At what share of S replaced by Se does the lattice parameter a of WS2 (single layer) reach 3.164 Å, within 0.006 Å? Calculations with SCAN in VASP answer this. Runs are possible only at 0, 16.7, 66.7, 83.3 and 100 %.

A first calculation at 83.3 % gives 3.266 Å. The value is too high. One run cannot tell the direction. We try 16.7 % next and get 3.180 Å.

A linear estimate from the last two points gives about 4 %. We run the closest available setting, 0 %, and get 3.162 Å. This meets the target, 3.164 Å, within the tolerance. The search took three runs.